This section records a search among 14 crystals that contain selenium for one with a mean nearest-neighbour distance of 2.5218 Å, with a tolerance of 0.0100 Å. Candidates are calculated one after another with PBE using Quantum ESPRESSO.

For every candidate, the mean atomic mass is known in advance:

```
candidate   structure  mean atomic mass (u)
PdSe2            Pa-3                  88.1
Zn6TeSe4S        P3m1                  72.3
InAuTeSe         P3m1                 129.6
TiZnSeC          Pmm2                  51.1
NiPdTeSe         P3m1                  92.9
InCuSeS           R3m                  72.3
MgHg5Se3S3       P3m1                 113.4
CuSbTeSe         P3m1                  98.0
Zn2InAuSe4      I-42m                  94.8
MgZn3Se2S2       P3m1                  55.3
LiZn2InSe4      I-42m                  71.1
CuSbSe2          P3m1                  85.8
Sc2NiSe4       spinel                  66.4
Hg5Te3Se2       I-4m2                 154.4
```

The choice is guided by earlier results for crystals that contain selenium: within that group, those with a higher mean atomic mass mostly show a larger mean nearest-neighbour distance.

The first calculation, for Sc2NiSe4, yields 2.4804 Å. The result is below the target, which points to a crystal with a higher mean atomic mass. Zn6TeSe4S, whose mean atomic mass is 72.3 u, gives 2.4675 Å. This goes against the rule of thumb: Zn6TeSe4S lies further from the target, showing that mean atomic mass is not the whole story. The search goes on. Since the result falls short of the target, CuSbSe2 is chosen next for its higher mean atomic mass of 85.8 u. Its value is 2.5170 Å. The search therefore ends here, after three runs, with this crystal as the answer.